We now seek, among 11 crystals of space group Cm, a crystal with an effective electron mass of 0.165 mₑ, allowing 0.030 mₑ. The effective electron mass is obtained with PBE in CP2K for one candidate after another.

The following table gives, for each candidate, the minimum direct gap obtained in earlier calculations.

| candidate | minimum direct gap (eV) |
|---|---|
| AlGa4As5 | 0.4 |
| Li4SiGeSe6 | 1.8 |
| GePb4Te2Se3 | 0.4 |
| ZrTa2HgO8 | 1.7 |
| InBN2 | 0.8 |
| Li4SiGeTe6 | 1.0 |
| MgZn2O3 | 1.3 |
| HfGePb2N4 | 2.3 |
| HfTi3O8 | 2.6 |
| Al2InN3 | 1.6 |
| Ga3In2As2P3 | 0.4 |

Earlier results for crystals of space group Cm show that those with a larger minimum direct gap mostly have a larger effective electron mass. This guides the choice of the next candidate.

We begin with ZrTa2HgO8 and obtain 0.781 mₑ. Since the value is too high, the next candidate is AlGa4As5, with a smaller minimum direct gap of 0.4 eV. Its result is 0.026 mₑ. The value falls short, so we pick InBN2, whose minimum direct gap is larger at 0.8 eV. It yields 0.185 mₑ. The result meets the target of 0.165 mₑ within the tolerance, and this crystal is the one sought.